On the biaxial strain in the (0001) plane required for a given minimum direct gap of CaSnBi2O6 (R-3)

At which biaxial strain in the (0001) plane does the minimum direct gap of CaSnBi2O6 (R-3) come to 2.90 eV, within 0.01 eV? Calculations with SCAN, carried out in VASP, are used to answer this. All calculations use crystal structures that had previously been relaxed with PBE. Calculations can be carried out only at the following settings: -1.5, -0.75, 0, +0.75 and +1.5 %.

Starting at 0 %, the calculation gives 3.01 eV. The value is too high, but the direction in which to move is not yet known. A second run is therefore made at +0.75 %, giving 3.07 eV. A linear estimate from the last two results places the target at about -1.37 %. The closest setting available, -1.5 %, gives 2.87 eV. With the target bracketed by the runs at -1.5 % and 0 %, the next setting is -0.75 %, which lies in between. It yields 2.94 eV. The search ends without a setting that reaches 2.90 eV within the tolerance. Between the neighbouring settings -1.5 % and -0.75 % the target is crossed, but neither result is close enough. Of the two, -1.5 % comes closest with 2.87 eV. Interpolating linearly gives about -1.18 %.